Searching crystals that contain mercury for a target effective hole mass

This part records a search among 12 crystals that contain mercury for an effective hole mass of 0.31 mₑ, within 0.05 mₑ. Each candidate was calculated on its own with PBEsol in VASP 6.6.1. From earlier calculations I already have the minimum direct gap of every candidate. They are listed here:

| candidate | minimum direct gap (eV) |
|---|---|
| Mg3HgSe4 (Pm) | 1.2 |
| Zn3Hg2SeS4 (I-4m2) | 0.3 |
| BeHgS2 (R3m) | 0.8 |
| HfCu2HgS4 (I-42m) | 0.8 |
| Zn3CdHgSe5 (Imm2) | 0.4 |
| HgSiH2O4 (Pm) | 1.2 |
| Al2Hg3S6 (R3) | 1.1 |
| HgSiO3 (C2/m) | 0.6 |
| HgPb3Se4 (R3m) | 0.6 |
| Cd3HgSeS3 (Pm) | 0.4 |
| MgCd2HgTe4 (Cm) | 0.6 |
| ZnHgS2 (P-4m2) | 0.5 |

For crystals that contain mercury, the earlier data suggest a pattern: the minimum direct gap and the effective hole mass mostly rise together. So when I needed a larger effective hole mass, I looked at candidates with a larger minimum direct gap.

First I calculated MgCd2HgTe4 and got 0.16 mₑ. The result was below the target, so the next run was BeHgS2, with its larger minimum direct gap of 0.8 eV. It gave 0.33 mₑ. The value is close enough to 0.31 mₑ, so this crystal is the one I wanted, found after two runs.